The aim was a mean nearest-neighbour distance of 2.3565 Å for SiGe (Pmna), with a tolerance of 0.0010 Å, reached by varying the biaxial strain in the (001) plane. All runs were done in UPET 0.3.1 at the PET-MAD-S 1.6 level. Runs were available for -3, -2, -1 and 0 %, and only for these.

A first run was made at -2 %. It gave 2.3649 Å.

-3 % was run next and gave 2.3568 Å. It lay on the side indicated by physics, since stretching a crystal usually moves its atoms apart and the value so far had been too high. The result lay within the tolerance of the target, so no further runs were made.